Finding a crystal of the required work function among films with (001) faces

This search goes through 10 films with (001) faces one at a time, calculating the work function with PBEsol in GPAW 26.7.0, until one reaches 3.951 eV within 0.060 eV.

For each candidate, the mean nearest-neighbour distance from previous calculations is listed below.

```
candidate,crystal structure,film,mean nearest-neighbour distance (Å)
CoPt(001),Pmma,9.1 Å,2.5592
In(001),Cmce,10.1 Å,2.9832
AuSn4(001),Ccce,6.4 Å,2.6996
NaTl(001),Fd-3m,7.5 Å,3.2524
InTe(001),rock salt,9.2 Å,3.0476
GeO2(001),I4_1/amd,4.6 Å,1.9114
Au(001),fcc,10.4 Å,2.8849
Ta(001),bcc,11.5 Å,2.7887
SnC(001),Pnnm,5.3 Å,1.8039
NiSeS(001),P2_1/c,11.4 Å,2.2711
```

Earlier results for films with (001) faces show that those with a larger mean nearest-neighbour distance mostly have a smaller work function, which guides the choice here.

1. A first run on AuSn4(001) returns a work function of 4.115 eV.
2. As the result is above the target, the next candidate should have a larger mean nearest-neighbour distance. Ta(001), at 2.7887 Å, comes out at 3.917 eV.

This crystal is the one sought, and the search ends.